Calculations with PBEsol in VASP were run for NbB2 (P6/mmm) to find the biaxial strain in the (0001) plane giving a density of 7.150 g/cm³, within 0.020 g/cm³. Runs were limited to -2.4, -1.2, 0, +1.2 and +2.4 %, and the answer was sought among these settings only.

The search began with a run at 0 % and a result of 6.972 g/cm³. The result was too low, and it is known that stretching a crystal usually lowers its density. The search therefore moved to -2.4 %, which gave 7.158 g/cm³. This met the requirement, and no further runs were made.